Finding a crystal with a given substitution energy among antimony-doped crystals that contain phosphorus

We searched 13 antimony-doped crystals that contain phosphorus for one with a substitution energy of 1.61 eV, within 0.06 eV. Each candidate was calculated in turn with MACE-MPA-0 in MACE. The table below lists the distance to the site's neighbours of each candidate from earlier calculations.

| candidate | crystal structure | defect | mean distance to neighbours (Å) |
|---|---|---|---|
| NaPN2 | I-42d | Sb-doped, cell of 32 atoms | 1.9813 |
| InP | rock salt | Sb-doped, cell of 32 atoms | 2.9246 |
| Al2GaIn2P5 | R3m | Sb-doped, cell of 30 atoms | 2.6388 |
| Ga4PN3 | P-43m | Sb-doped, cell of 32 atoms | 2.5614 |
| CdSnP2 | R3m | Sb-doped, cell of 28 atoms | 2.6446 |
| Pd5SnP | P4/mmm | Sb-doped, cell of 28 atoms | 2.8801 |
| ZrNiP2 | P4/nmm | Sb-doped, cell of 32 atoms | 2.7654 |
| LaOs4P12 | Im-3 | Sb-doped, cell of 34 atoms | 2.5343 |
| LaRu2P2 | I4/mmm | Sb-doped, cell of 25 atoms | 2.6123 |
| Cu3PSe4 | I-42m | Sb-doped, cell of 40 atoms | 2.6281 |
| In6As5P | P3m1 | Sb-doped, cell of 48 atoms | 2.8007 |
| Al5As2P3 | R3m | Sb-doped, cell of 30 atoms | 2.6186 |
| AlGaInP3 | Imm2 | Sb-doped, cell of 30 atoms | 2.6905 |

Earlier results for antimony-doped crystals that contain phosphorus show that those with a larger distance to the site's neighbours mostly have a lower substitution energy. We used this to guide the choice.

1. For Sb-doped NaPN2, the first candidate, the substitution energy is 3.92 eV.
2. The result exceeds the target. Sb-doped LaOs4P12, with its larger distance to the site's neighbours of 2.5343 Å, gives 1.60 eV.

This crystal meets the target of 1.61 eV, and the search ends.